The study searches 10 crystals that contain iron for one with a net spin moment per atom of 0.436 μB, within 0.040 μB. We compute the net spin moment per atom for one candidate after another, using PBEsol in SIESTA. Earlier calculations give the mean nearest-neighbour distance of each candidate, as the table lists.

| candidate | structure | mean nearest-neighbour distance (Å) |
|---|---|---|
| MnFeBiSbO6 | R3 | 2.0111 |
| MnFe | CsCl type | 2.4049 |
| FeCoNi2B2 | Fmm2 | 2.1112 |
| LaFe2SbO6 | R3 | 1.9933 |
| La3AlFe2O9 | Cmmm | 2.0465 |
| FeCuP2O7 | C2 | 1.6306 |
| FeNi3 | Pmmn | 2.4537 |
| Fe3Ni2 | I4/mmm | 2.4564 |
| MnFePt6 | P4/mmm | 2.7232 |
| FeWSn2 | P2_1 | 2.6517 |

The search draws on earlier results for crystals that contain iron, in which the net spin moment per atom is mostly larger where the mean nearest-neighbour distance is larger. The search starts with FeWSn2 and yields 0.517 μB. The result exceeds the target. We therefore pick Fe3Ni2, whose mean nearest-neighbour distance is smaller at 2.4564 Å, and obtain 1.748 μB. With Fe3Ni2, the value moves away from the target despite the rule of thumb. The mean nearest-neighbour distance is thus not the only factor, and we go on. Since the value lies above the target, we choose a smaller mean nearest-neighbour distance and calculate FeCuP2O7 (1.6306 Å), which gives 0.455 μB. This crystal meets 0.436 μB, and the search concludes.